This search uses r2SCAN in VASP to find the strain along [0001] under uniaxial stress at which AlSb (wurtzite) reaches a mean nearest-neighbour distance of 2.6670 Å within 0.0020 Å. Keep in mind that the search is limited to the settings -2.25, -1.5, -0.75 and 0 %, because runs can only be carried out at these.

Our first calculation is at −0.75 %. The result is 2.6727 Å.

The result so far is too high. Since stretching a crystal usually moves its atoms apart, the next setting should lie on the side that corrects this, so we ran −1.5 %, which gave 2.6636 Å. Here the search stops without success. Settings −1.5 % and −0.75 % sit next to each other, and their results fall on either side of 2.6670 Å, but neither is close enough. The nearer one is −1.5 %, which gave 2.6636 Å. Drawing a straight line between the two results puts the target at roughly −1.22 %.